**Determination of the thickness of a film with (11-20) faces at which BaSi2 (CdI2 type) attains a target mean nearest-neighbour distance**

It was to be determined at which thickness of a film with (11-20) faces the mean nearest-neighbour distance of BaSi2 (CdI2 type) comes to 2.7063 Å within 0.0020 Å. Calculations were performed with UPET at the PET-OMAD-S level. No runs can be carried out except at 6.1, 8.2, 10.2 and 12.2 Å.

Initially, 6.1 Å was used, and 2.7373 Å was obtained.

A value above the target was obtained in the first run, which used a setting at one end of the range. The search is therefore continued on the one remaining side, with 8.2 Å. The result is 2.7333 Å.

The target was approached but not reached. The setting was therefore advanced to 10.2 Å, which gave 2.7111 Å.

As the last step fell short in the correct direction, the next run was performed at 12.2 Å. It gave 2.7062 Å.

This lies within the tolerance, and the search is ended.